This search asks at which pressure Zr3Ti2O10 (I4/mmm) reaches a mean nearest-neighbour distance of 2.1494 Å, within 0.0007 Å. VASP with PBE supplies the values. The available runs use 0, 1.5, 3 and 4.5 GPa, and nothing lies in between.

We start at 0 GPa and obtain 2.1582 Å. The current result is too high. Since pressure usually brings the atoms closer together, the next run moves to 1.5 GPa, which gives 2.1536 Å. From a straight line through the last two points, the target lies at about 2.9 GPa. The nearest setting, 3 GPa, gives 2.1491 Å. The result falls within the tolerance, which completes the search.